Adjusting the thickness of a film with (11-20) faces to set the mean nearest-neighbour distance of RhRu (R-3m)

We sought the thickness of a film with (11-20) faces at which the mean nearest-neighbour distance of RhRu (R-3m) reaches 2.626 Å, within 0.001 Å, using MACE-MPA-0 calculations in MACE 0.3.16. Runs can be carried out only at 4, 5.4, 6.7 and 8.1 Å, with no intermediate settings.

At 4 Å, the initial run returns 2.575 Å. With the first run placed at one end of the range of settings and its result too low, all remaining candidates lie on a single side. Among them, 6.7 Å comes next, and it gives 2.623 Å. The last step went in the right direction but not far enough, so we continued further to 8.1 Å, which gives 2.626 Å. Since this is within the tolerance, the search is complete after three runs.